Which of 12 films that contain magnesium reaches a work function of 2.93 eV, within 0.08 eV? To answer this, I computed the work function of one candidate at a time with PBE in the unnamed code.

The following table gives the previously calculated mean nearest-neighbour distance for each candidate.

```json
[
  {"candidate": "MgZnO2(100)", "crystal structure": "Cmmm", "film": "15.7 Å", "mean nearest-neighbour distance (Å)": 1.943},
  {"candidate": "MgHgS2(110)", "crystal structure": "P4/mmm", "film": "8.1 Å", "mean nearest-neighbour distance (Å)": 2.644},
  {"candidate": "Mg2ZnAg(110)", "crystal structure": "Heusler", "film": "9.4 Å", "mean nearest-neighbour distance (Å)": 2.868},
  {"candidate": "MgZn2CdO4(010)", "crystal structure": "Amm2", "film": "12.0 Å", "mean nearest-neighbour distance (Å)": 1.960},
  {"candidate": "MgAl(10-10)", "crystal structure": "R-3m", "film": "8.8 Å", "mean nearest-neighbour distance (Å)": 2.875},
  {"candidate": "Mg2CdO3(10-10)", "crystal structure": "P-3m1", "film": "8.1 Å", "mean nearest-neighbour distance (Å)": 2.011},
  {"candidate": "MgCoCu4O6(100)", "crystal structure": "–", "film": "8 Å, Mg at the surface", "mean nearest-neighbour distance (Å)": 1.896},
  {"candidate": "La6MgIn(010)", "crystal structure": "Cm", "film": "5.6 Å", "mean nearest-neighbour distance (Å)": 3.404},
  {"candidate": "Mg2PdPt(010)", "crystal structure": "C2/m", "film": "4.5 Å", "mean nearest-neighbour distance (Å)": 2.680},
  {"candidate": "Mg3Zn4Cu2O9(010)", "crystal structure": "–", "film": "15 Å, Cu at the surface", "mean nearest-neighbour distance (Å)": 1.950},
  {"candidate": "MgCdO2(10-10)", "crystal structure": "R-3m", "film": "4.5 Å", "mean nearest-neighbour distance (Å)": 2.018},
  {"candidate": "Mg2Cu3Au(001)", "crystal structure": "–", "film": "13 Å, Mg at the surface", "mean nearest-neighbour distance (Å)": 2.603}
]
```

Earlier results for films that contain magnesium show that those with a larger mean nearest-neighbour distance mostly have a smaller work function. I used this trend to guide the choice of candidates.

The search opened with MgZnO2(100), which yielded 5.89 eV. That is too high. Moving to a larger mean nearest-neighbour distance, I calculated La6MgIn(010), whose mean nearest-neighbour distance is 3.404 Å, and found 2.87 eV. The crystal thus meets the criterion, and the search was complete after two runs.